## Target density for AlGa3AsP3 (R3m) through adjustment of the share of Ga replaced by In

This section describes a search: at which share of Ga replaced by In does the density of AlGa3AsP3 (R3m) come to 3.908 g/cm³, within 0.020 g/cm³? The calculations were done with PBE, using VASP 6.6.1. We can run the calculation at 0, 33.3, 66.7, 83.3 and 100 %, and at no other setting.

The first run, at 66.7 %, gives 4.228 g/cm³. The result lies above the target, but a single run says nothing about the direction. A second run at 33.3 % gives 4.082 g/cm³. The last step went the right way but not far enough, so we go on to 0 %. It gives 3.896 g/cm³. The result lies within the tolerance, which completes the search after three runs.